# A search over pressure for a target lattice parameter a of GaBN2 (R3m)

This section searches for the pressure that brings the lattice parameter a of GaBN2 (R3m) to 2.85 Å, within 0.01 Å. All runs use r2SCAN in VASP. Our runs are limited to the settings 0, 5, 10 and 20 GPa.

The first run, at 0 GPa, gives 2.89 Å. So far the result is too high. We know that pressure usually shortens the lattice parameters. This points to 10 GPa, which yields 2.85 Å. The search stops here, with two runs in total, because this value matches 2.85 Å closely enough.